# A search over uniaxial strain along z for a given volume per atom in AgInTe2 (chalcopyrite)

For AgInTe2 (chalcopyrite), we look for the uniaxial strain along z that brings the volume per atom to 32.8 Å³, allowing a tolerance of 0.1 Å³. Each run is a calculation with PBEsol in the unnamed plane-wave code. The calculations are limited to a fixed set of settings, namely -3, -2.25, -1.5, -0.75 and 0 %, and no values in between are available.

The first calculation is done at 0 %. It gives 33.0 Å³. The value so far is too high. Since stretching a crystal usually gives it more volume, the next setting should lie on the side this indicates, and so we take -1.5 %, which gives 32.5 Å³. A straight line through the last two runs reaches the target at about -0.60 %. The nearest available setting is -0.75 %, and it gives 32.8 Å³. That meets the tolerance, and we can stop after three runs.